Finding the biaxial strain in the (110) plane that gives GaBP2 (P-4m2) the mean nearest-neighbour distance we want

Which biaxial strain in the (110) plane gives GaBP2 (P-4m2) a mean nearest-neighbour distance of 2.111 Å, to within 0.001 Å? We find out by calculating with PET-OMat-S in UPET. We can only run calculations at -1.2, 0, +1.2 and +2.4 %, so those are the settings we have to work with.

We begin with 0 %, which gives 2.121 Å. Right now we are too high. Here the physics helps: stretching a crystal usually moves its atoms apart. That points us to −1.2 %, which gives 2.111 Å. We now hit 2.111 Å within the tolerance, which finishes the search after two runs.